The aim here is to find at which pressure the volume per atom of Cu2HgSiS4 (I-42m) comes to 17.545 Å³, within 0.070 Å³. I answer this with OFR2 calculations in VASP. Calculations can be carried out only at the following settings: 0, 2, 4, 6 and 8 GPa.

I started the search at 2 GPa, which gave 18.531 Å³.

The value obtained so far was too high. Since pressure lowers the volume per atom, I chose 6 GPa as the next setting, which gave 17.826 Å³.

The last two runs, joined by a straight line, point to about 7.6 GPa. At 8 GPa, the closest available setting, I obtained 17.525 Å³.

With this value inside the tolerance, I stopped the search after three runs in total.